The target is a band gap of 0.443 eV for GaInAsP (R3m), with a tolerance of 0.010 eV. The biaxial strain in the (0001) plane is varied, and each setting is calculated with GLLB-SC in GPAW. Before these calculations, the structures had been relaxed with PBE. Only the values -2, -1, 0, +1 and +2 % can be sampled in the calculations.

The first run, at 0 %, gives 0.608 eV. The value is too high. A second run, at +2 %, is needed to see which way to go. It gives 0.439 eV.

The result is within the tolerance, so the search stops. In total we made two runs. Interpolation between the runs gives about +1.95 % for a value of exactly 0.443 eV.